# Target band gap among crystals that contain lithium

The task is to find, among 15 crystals that contain lithium, a crystal with a band gap of 1.47 eV, within 0.06 eV. Candidates are calculated one at a time with PBE in the unnamed code. For each candidate, the formation energy from previous calculations is given in the table below.

```
candidate   structure  formation energy (eV/atom)
LiAgO           P-42m                       -0.88
Li4Zn4As3P      P-43m                       -0.53
LiSbSe2          Cmme                       -0.62
CaLi4LaGe4       C2/m                       -0.54
Li2Mn3NiO8       R-3m                       -1.72
Cs2LiPb3I9      P-3m1                       -0.98
Li2Pd3TeO8       R-3m                       -0.86
LiTaS3            R3c                       -0.98
Li5In3O4           P2                       -1.29
Li6BiSb         P-6m2                       -0.59
Li2AuF5          Cmcm                       -1.97
LiY6Al          P-6m2                        0.00
CaLiAs          P-62m                       -1.06
Li2Pd3SN8        R-3m                        0.85
Li2TaPO6           R3                       -2.29
```

Earlier results for crystals that contain lithium show that a higher formation energy mostly comes with a smaller band gap. This trend guides the choice of candidates.

The search starts with LiAgO, which gives 0.82 eV. Too low. Moving to a lower formation energy, the next candidate is Li5In3O4 (-1.29 eV/atom), with a result of 0.00 eV. The result of Li5In3O4 did not follow the working rule and moved away from the target. Other factors besides the formation energy are involved, and further candidates are calculated. Since the value falls short of the target, a crystal with a lower formation energy is chosen next. This is Li2TaPO6, at -2.29 eV/atom, which gives 3.58 eV. A linear estimate based on the last two results points to a formation energy of about -1.70 eV/atom, and Li2Mn3NiO8, the nearest remaining candidate at -1.72 eV/atom, yields 0.00 eV. A straight line through the last two results puts the target at a formation energy of about -1.95 eV/atom. Of the remaining candidates, Li2AuF5 comes nearest (-1.97 eV/atom) and gives 1.47 eV. This crystal therefore meets the criterion, and the search stops after five runs.